**Identification of a crystal with a specified volume per atom among crystals that contain indium**

The aim is to identify, among 15 crystals that contain indium, one with a volume per atom of 24.1 Å³ within 0.7 Å³. The candidates are calculated one after the other with r2SCAN in GPAW.

Values of the mean atomic mass, known beforehand for every candidate, are collected in the following table.

| candidate | structure | mean atomic mass (u) |
|---|---|---|
| GaIn3Sb2As2 | Cm | 101 |
| Sc2AlInN4 | P4mm | 36 |
| LiIn2Ge | F-43m | 77 |
| Li2InNi | F-43m | 47 |
| InNi2 | P6_3/mmc | 77 |
| AlGaIn2As4 | Cm | 78 |
| LiInO | P4/mmm | 46 |
| Li2InCu | F-43m | 48 |
| InAgSe2 | R-3m | 95 |
| ZrTiInC | P-6m2 | 66 |
| AlInO3 | R3m | 38 |
| In2SbN | P-4m2 | 91 |
| Ga2In4Sb3As3 | C2 | 99 |
| Al3InSbP3 | Pmm2 | 51 |
| YScInN3 | P3m1 | 48 |

Earlier results for crystals that contain indium show that those with a higher mean atomic mass mostly have a larger volume per atom. This is used to guide the choice of candidates.

The calculation is first performed for LiIn2Ge, yielding a volume per atom of 21.8 Å³. The value is too low. The next candidate is therefore In2SbN, whose mean atomic mass is higher, at 91 u, and for which 23.9 Å³ is obtained. This crystal is therefore the one that was sought, and the search ends.